Question: at which share of Ga replaced by Al does the lattice parameter a of Ga3Sb3As4P2 (Cm) come to 15.7358 Å, within 0.0090 Å? I answer it with MACE-MPA-0 calculations in MACE. Only 0, 33.3, 66.7 and 100 % can be computed, so I stay with those.

The first run, at 0 %, gives 15.8545 Å. Since the first run sat at an extreme setting and gave too high a value, only one direction is left to search. The next run used 66.7 %. It gave 15.7338 Å. This is close enough to 15.7358 Å. The search ends after two runs.